At what share of S replaced by P does the maximum gap near the Fermi level of MoTeS (sheet) come to 1.05 eV? A result within 0.08 eV is accepted, and each run is made with PBEsol in VASP 6.6.1. Calculations can be carried out at the following settings only: 0, 8.33, 14.29 and 25 %.

The search is begun at 8.33 %, where 0.80 eV is found. This is too low, and from a single run the direction of the next step cannot be known. A second run is therefore made at 0 %, giving 1.19 eV. Between 0 % and 8.33 %, which are neighbours among the available settings, the result passes through 1.05 eV. Neither value is within the tolerance, however. The setting 0 % comes closest, giving 1.19 eV. If a straight line is drawn between the two results, the target is met at about 3.0 %.